We ask at which biaxial strain in the plane normal to [001] the minimum direct gap of SiO2 (P3_221) reaches 6.01 eV, within 0.01 eV, and answer with PBE calculations in the unnamed code. We treat the settings as a discrete list: 0, +0.75, +2.25 and +3 %. A run at any value outside this list is not possible.

The first run, at +3 %, gives 5.79 eV. Our first choice is the setting at one end of the range, and the result is too low. Only one side is left to search. We continue with +2.25 %, which gives 5.89 eV.

The last two runs, joined by a straight line, put the target at about +1.35 %. We take +0.75 % as the nearest setting and find 5.98 eV. We fit a straight line to the last two runs and read off about +0.25 %. The run at 0 %, nearest to that, gives 6.01 eV. That value lies close enough to the target, 6.01 eV, and we stop after four runs.